The band gap of BaCl2 (fluorite) should come to 6.953 eV, within 0.004 eV. The question is which pressure achieves this. Runs with HSE06 in Quantum ESPRESSO are used to find out. All structures had first been relaxed with PBEsol. Only 0, 2, 4 and 6 GPa can be used. Other settings are not available for runs.

At 0 GPa, the first calculation gives 6.896 eV. No setting lies past the one used first. That first value was too low. The search can therefore move in one direction only. It moves to 2 GPa, which gives 6.954 eV. That is close enough to 6.953 eV. No further runs are needed.